Task: find the strain along [100] under uniaxial stress at which the volume per atom of Ta3Nb3Sn2 (Pmm2) reaches 18.24 Å³, within 0.02 Å³. Calculations with PBEsol in VASP 6.6.1 answer this. At -2, -1, 0, +1 and +2 % a run is possible, and at no other setting.

Starting at 0 % yields 18.18 Å³. Current value: too low. It is known that stretching a crystal usually gives it more volume. Accordingly, +1 % comes next and gives 18.25 Å³.

This lies within the tolerance. Done in two runs. By interpolation between runs, about +0.86 % would give exactly 18.24 Å³.